Using MACE-MPA-0 in MACE 0.3.16, we looked for the strain along [1-100] under uniaxial stress at which the transverse strain of Ga7Te10 (R32) equals 0.24 % to within 0.05 %. Because runs can only be done at -2.4, -1.2, +1.2 and +2.4 %, the question has to be settled at one of these settings.

Starting from -2.4 %, the result is 0.49 %.

Our current value is too high. Physics points the way here: a crystal that is stretched in one direction usually shrinks across it. Following that, we moved to -1.2 % and obtained 0.24 %. The result is within the tolerance, which completes the search after two runs.